We look for the strain along [0001] under uniaxial stress that brings the band gap of GaInN2 (R-3m) to 0.523 eV (tolerance 0.008 eV), calculating with revPBE in GPAW. The crystal structures were relaxed beforehand with PBEsol. Settings available for runs: 0, +1, +2 and +3 %. Intermediate values are not covered.

The search begins at 0 %, with a result of 0.687 eV. +1 % is tried next and gives 0.672 eV. It was the only direction left, because the first run used an extreme setting and its value was too high. The direction was right, the step too short. At +3 %, further on, the result is 0.525 eV. This is within the tolerance, so the search ends.